We determine the biaxial strain in the (001) plane for which the strain normal to the plane of SnO2 (rutile) comes to -0.97 %, within 0.10 %, by a sequence of calculations with LDA in CP2K. At settings other than -1.6, -0.8, +0.8 and +1.6 %, no runs could be done.

Starting at +0.8 %, one obtains -0.51 %.
The current result is too high, and a crystal that is stretched in a plane usually gets thinner across it. This fixes the side on which the next setting is chosen. At +1.6 % the calculation gives -0.98 %.
The result therefore agrees with the target of -0.97 % within the tolerance, and no further run is needed.